## Which of the gallium-doped crystals has the wanted substitution energy

Which of 10 gallium-doped crystals has a substitution energy of −0.29 eV, within 0.04 eV? The substitution energy is calculated for one candidate at a time. The calculations use LDA in CP2K 2026.2. We start from known values. Earlier calculations give the change in volume per atom of all candidates, listed here.

\begin{tabular}{lrrr}
\hline
candidate & crystal structure & defect & change in volume (\%) \\
\hline
Si3Sn & P3m1 & Ga-doped, cell of 36 atoms & -1.36 \\
MgHgS2 & R3m & Ga-doped, +1.5\% biaxial strain in the (0001) plane, cell of 28 atoms & -0.71 \\
Si3Ge4Sn & Amm2 & Ga-doped, −2\% biaxial strain in the (001) plane, cell of 32 atoms & -0.59 \\
GeSb2Te2Se2 & R3m & Ga-doped, cell of 28 atoms & -0.52 \\
NaAlSi & P4/nmm & Ga-doped, cell of 24 atoms & -0.14 \\
GeBi2Te4 & R-3m & Ga-doped, cell of 28 atoms & -0.66 \\
Ge6Te5S & P1 & Ga-doped, cell of 24 atoms & -1.35 \\
MgSnAsP & I2\_12\_12\_1 & Ga-doped, cell of 32 atoms & -1.24 \\
SiGe & I-4m2 & Ga-doped, cell of 30 atoms & 0.48 \\
Ge4SnC & P3m1 & Ga-doped, cell of 24 atoms & -2.56 \\
\hline
\end{tabular}

Earlier results cover gallium-doped crystals. In them, the substitution energy is mostly higher where the change in volume per atom is larger. This helps decide which candidate to try. The first calculation is for Ga-doped MgSnAsP. It gives a substitution energy of 0.36 eV. The value is too high. The next crystal, Ga-doped Ge4SnC, has a smaller change in volume per atom: −2.56 %. It gives −0.79 eV. The value falls short. So the search moves to a larger change in volume per atom. Next is Ga-doped Si3Sn, with −1.36 %. It yields −0.29 eV. That is close enough to −0.29 eV. So this crystal is the answer. It took three runs.